## The share of Se replaced by S required for a chosen Young's modulus in WMoSe4 (P-6m2)

In this exercise, the share of Se replaced by S is varied until the Young's modulus of WMoSe4 (P-6m2) equals 91.1 GPa within 0.7 GPa. The values are calculated with r2SCAN+D3(BJ) using the unnamed plane-wave code. Calculations are available only at the following settings: 0, 25, 50, 75 and 100 %.

The first run, at 50 %, gives 99.0 GPa. Because the value is too high and its dependence on the setting is not yet known, a second run follows at 75 %. It gives 101.1 GPa.

The result moved away from the target. A run on the opposite side, at 25 %, yields 94.9 GPa. The change was in the right sense but too small. The next run is therefore made further on, at 0 %, and gives 91.3 GPa. This lies within the tolerance of the target, and the search ends here after four runs.